Screening crystals that contain gallium for a target effective hole mass

Among 10 crystals that contain gallium, one is wanted with an effective hole mass of 1.64 mₑ, give or take 0.08 mₑ. The effective hole mass comes from AM05 calculations in VASP 6.6.1, run for one candidate at a time. All calculations start from structures that had already been relaxed with PBEsol. Here are the candidates together with their band gap, as found in earlier calculations.

```
candidate,structure,band gap (eV)
ScAlGa4In2Se12,P1,0.639
Al4GaIn3O12,R3,2.738
LiGaS2,Pmn2_1,1.522
AlGa2InO6,R3,2.728
Al4Ga3InO12,R3,3.486
AlGa2BN4,Cm,2.851
ScAl2GaO6,R3,4.747
YScGaInN4,R3m,0.930
Ga3In2P5,R3m,0.849
AlGa4As3P2,I-4m2,1.259
```

Earlier results for crystals that contain gallium show that those with a larger band gap mostly have a larger effective hole mass, which helps guide the choice. First up is LiGaS2, with a result of 1.06 mₑ. The value falls short, so the search turns to AlGa2InO6, whose band gap is larger at 2.728 eV. Its result is 1.57 mₑ. The result falls within the tolerance, so this crystal is the answer and no more candidates need checking.